**Finding the biaxial strain in the (0001) plane that gives LuAl2BiO6 (R3) a chosen band gap**

I want to find the biaxial strain in the (0001) plane at which LuAl2BiO6 (R3) has a band gap of 3.11 eV, within 0.01 eV. For this I use PBE in GPAW 26.7.0. Keep in mind that the only settings I am able to compute are -2.4, -1.2, 0, +1.2 and +2.4 %.

Starting at 0 %, I find 2.99 eV.

The result lies below the target, and a second run is needed to find the direction. At +1.2 % it comes out at 2.91 eV.

That moved away from the target. The next run is therefore at −1.2 %, on the other side, and gives 3.05 eV.

Drawing a straight line through the last two results, I expect the target near −2.2 %. I take the closest available setting, −2.4 %, and get 3.11 eV.

The result lies within the tolerance of the target, so I am done after four runs.